A search of crystals of space group R3m for a given minimum direct gap

Which of the 11 crystals of space group R3m has a minimum direct gap of 0.46 eV? A result within 0.05 eV is accepted, and the minimum direct gap is obtained for each candidate separately from LDA calculations in CP2K 2026.2. The mean nearest-neighbour distance of each candidate is known from earlier calculations and is listed in the table below.

```
candidate    mean nearest-neighbour distance (Å)
Cd2SnPb2S5                                2.7744
InS                                       2.5042
InSb3S6                                   2.6583
ScAlN2                                    1.9308
In4AsP3                                   2.5386
Al2Ga3AsP4                                2.3517
SiSnC3                                    1.8380
ScBiSb2Te6                                2.9784
Mg6CdTe4Se3                               2.6573
YSc3Ga3N7                                 2.1795
ScSbSe3                                   2.6902
```

Earlier results for crystals of space group R3m show that those with a larger mean nearest-neighbour distance mostly have a smaller minimum direct gap. This is used to guide the choice of the next candidate.

ScSbSe3 is calculated first. The result is 0.76 eV. Since the result exceeds the target, the next candidate should have a larger mean nearest-neighbour distance. Cd2SnPb2S5 is chosen (2.7744 Å), and 0.47 eV is obtained. Since the target of 0.46 eV is met within the tolerance, this crystal is taken as the answer.